To identify a crystal with a transverse speed of sound of 3.4 km/s (tolerance 0.1 km/s) among 11 crystals of three elements, PBEsol calculations were run in Quantum ESPRESSO for one candidate at a time.

The following table gives the mean atomic mass of each candidate, which was available beforehand.

```
candidate,structure,mean atomic mass (u)
Be2SeS,P-4m2,32.26
CaZn2P2,P-3m1,46.56
Rb3KBr4,Pm-3m,76.89
HfPdGe,half-Heusler,119.18
Mg2TeSe,I-42d,63.80
RuOsSi2,P4/mmm,86.87
Be4TeS3,P-43m,32.48
HfGeN2,P4/mmm,69.78
CsK3I4,Pm-3m,94.73
GaAlN2,P3m1,31.18
HfNF,half-Heusler,70.50
```

Earlier results for crystals of three elements showed that those with a higher mean atomic mass mostly had a lower transverse speed of sound. This guided the choice of candidates. Starting with HfNF, we obtained 2.9 km/s. As the last result was too low, the search moved to a lower mean atomic mass and took Mg2TeSe (63.80 u), giving 1.9 km/s. The result for Mg2TeSe moved away from the target, against the rule of thumb, so the mean atomic mass did not determine the outcome by itself. The search continued. Since the value fell short of the target, the next candidate had a lower mean atomic mass. This was GaAlN2 (31.18 u), which gave 4.9 km/s. According to a linear estimate, the target corresponded to a mean atomic mass of about 47.49 u. The next candidate was CaZn2P2 (46.56 u), which gave 3.4 km/s. This crystal was therefore the one sought, and the search ended.